## Locating the biaxial strain in the (100) plane at which ZrPbSeO2 (P4mm) attains a given strain normal to the plane

We sought the biaxial strain in the (100) plane at which the strain normal to the plane of ZrPbSeO2 (P4mm) reaches −0.954 % to within 0.200 %, using PET-OMAD-S calculations in UPET 0.3.1. Runs are available at -2, -1, +1 and +2 % and at no other settings.

The first calculation, at −1 %, gave 0.699 %. The value obtained so far was too high. Since a crystal that is stretched in a plane usually gets thinner across it, the next run used +1 %, which gave −0.943 %. With this value inside the tolerance, the search was concluded.